### Search over biaxial strain in the (111) plane for a given density of SrO (rock salt)

The question addressed here is at which biaxial strain in the (111) plane the density of SrO (rock salt) comes to 5.026 g/cm³, allowing a deviation of 0.005 g/cm³. Calculations with rigid-ion Morse, run in LAMMPS, are used to answer it. The settings available for runs are -1, -0.5, 0, +0.5 and +1 %, and each run uses exactly one of them.

Starting at -1 %, the value obtained is 5.104 g/cm³. The result up to here was too high. Given that stretching a crystal usually lowers its density, the appropriate next setting was 0 %, and it gave 5.053 g/cm³.

According to a linear estimate based on the last two runs, the target is reached at about +0.53 %. The nearest available setting is +0.5 %, where the result is 5.028 g/cm³. This meets the target of 5.026 g/cm³ within the tolerance, and the search stopped after three runs in total.